Aim: the biaxial strain in the (001) plane that brings the in-plane stress of FeCoNi4Pt2 (Pmmm) to -2.9 GPa, within 0.2 GPa. Method: EAM in LAMMPS. The protocol allows runs at -1.6, -0.8, +0.8 and +1.6 % and at no other settings.

Run 1 is at +0.8 %. It gives 1.1 GPa. So far the value is too high. It is known that more stretching needs more tensile stress. I therefore choose -0.8 % as the next setting and obtain -1.3 GPa. I estimate the target at about -1.87 % with a straight line through the previous two runs. Running at -1.6 %, the nearest setting, I obtain -2.8 GPa. This is close enough to -2.9 GPa, so no further run is needed.